Using SevenNet-l3i5 in SevenNet 0.13.0, we search for the biaxial strain in the (001) plane that gives PtSi (Pnma) a mean nearest-neighbour distance of 2.459 Å, within a tolerance of 0.001 Å. Only the settings -3.6, -2.4, -1.2 and 0 % can actually be computed here.

Starting at 0 %, we obtain 2.465 Å. So far the result is too high. We know that stretching a crystal usually moves its atoms apart. That points us to -2.4 %, and this run gives 2.459 Å. This is within the tolerance, and no further runs are needed.